## Screening of crystals of space group P-6m2 for a target maximum zone-centre phonon frequency without LO shift

The question addressed is which of 8 crystals of space group P-6m2 has a maximum zone-centre phonon frequency without LO shift of 253.9 cm⁻¹, within 20.0 cm⁻¹. The maximum zone-centre phonon frequency without LO shift is calculated one candidate at a time with PET-OMat-S in UPET 0.3.1. Values of volume per atom from earlier calculations are given below for each candidate.

```
candidate  volume per atom (Å³)
ScBN2                      10.6
Zr5C2N3                    12.9
Cr3Ge2                     14.2
YNbSN2                     15.2
Mn2TeSe                    21.2
Ti2SeS                     16.0
DyFeCo4                    13.9
TaNb2P3                    16.1
```

Among crystals of space group P-6m2, a larger volume per atom has mostly been found together with a lower maximum zone-centre phonon frequency without LO shift in earlier results. The choice of the next candidate is guided by this.

1. A first calculation was made for Zr5C2N3, giving 552.2 cm⁻¹.
2. Since the result was too high, TaNb2P3 was chosen next for its larger volume per atom of 16.1 Å³. A value of 394.3 cm⁻¹ was obtained.
3. That is too high, so the next candidate should have a larger volume per atom: Mn2TeSe, with a volume per atom of 21.2 Å³. It gives 161.0 cm⁻¹.

At this stage the search is considered complete, with no crystal found. The results so far, read together with the search rule, point to a volume per atom between 16.1 Å³ and 21.2 Å³. No untried candidate is located in that range. Of all the results, the one for Mn2TeSe came closest, at 161.0 cm⁻¹. The total effort amounted to three runs.